The question is this. At which biaxial strain in the (001) plane does the volume per atom of Li6AsClO5 (F-43m) reach 11.631 Å³, within 0.010 Å³? We answer it with calculations using PBEsol in VASP 6.6.1. The available settings are limited to 0, +0.75, +1.5 and +2.25 %. Other settings cannot be computed.

The search begins at 0 %, and this run gives 11.357 Å³. Here the result is too low. Since stretching a crystal usually gives it more volume, we can tell where to look rather than guess. The next run uses +1.5 %, and it yields 11.539 Å³. Drawing a straight line through the last two results, we expect the target near +2.26 %. We run at +2.25 %, the closest setting available, and obtain 11.630 Å³. This is within the tolerance of the target, so the search ends after three runs.